### Finding the share of Si replaced by Ge at which Si (P6_3/mmc) reaches a target lattice parameter c

Calculations with PBE in GPAW 26.7.0 are used to find the share of Si replaced by Ge at which the lattice parameter c of Si (P6_3/mmc) equals 6.4567 Å to within 0.0200 Å. Only the settings 0, 25, 50, 75 and 100 % were available for the runs.

Starting at 100 %, the calculation gives 6.7007 Å. A value that is too high at an end of the range leaves just one direction to go. So the search moves to 50 %. This run gives 6.5259 Å. A straight line through the last two runs reaches the target at about 30 %. The nearest available setting is 25 %, and it gives 6.4458 Å. With 6.4458 Å at 25 %, the target of 6.4567 Å is met, after three runs in total.